We are given 12 single layers that contain bromine and wish to find one whose minimum direct gap lies within 0.10 eV of 3.43 eV. The minimum direct gap is computed for a single candidate at a time, with PBEsol in GPAW 26.7.0.

The table below gives the mean nearest-neighbour distance of each candidate, taken from earlier calculations.

```
candidate	mean nearest-neighbour distance (Å)
ZrHfP2Br2	2.601
ZnSiBr6	2.433
Cd2Sn2P2IBr	2.721
Zr4BrN4Cl3	2.295
Mg2Br3F	2.468
CaGeBr5Cl	2.480
YBrO	2.517
Hf4BrN4Cl3	2.284
CdPbBr4	2.818
Ti4BrN4Cl3	2.151
ZnCdBr4	2.640
Sn4BrN4Cl3	2.287
```

In earlier results for single layers that contain bromine, those with a larger mean nearest-neighbour distance have mostly had a larger minimum direct gap, so we choose candidates with this in mind. For the first candidate, Zr4BrN4Cl3, we obtain a minimum direct gap of 1.79 eV. To bring the value up, we move to ZrHfP2Br2, whose mean nearest-neighbour distance of 2.601 Å is larger. Its result is 2.06 eV. The target has not been reached, and so the next choice is CdPbBr4, with a larger mean nearest-neighbour distance (2.818 Å). This gives 3.41 eV. This is the crystal that meets the target of 3.43 eV, and we stop after three runs.